I want to find the biaxial strain in the (10-10) plane at which AlN (wurtzite) has a band gap of 4.17 eV, within 0.01 eV. For this I use PBE+D4 in VASP. Keep in mind that the only settings I am able to compute are -0.5, 0, +0.5 and +1 %.

To start, I take 0 % and get 4.25 eV.
Too high, then. I do not yet know which way to move, so I try +0.5 %, which gives 4.21 eV.
If the value changed linearly, the target would be reached at about +1.00 %. The closest available setting is +1 %. It gives 4.17 eV.
This is close enough to the target of 4.17 eV, and the search ends after three runs.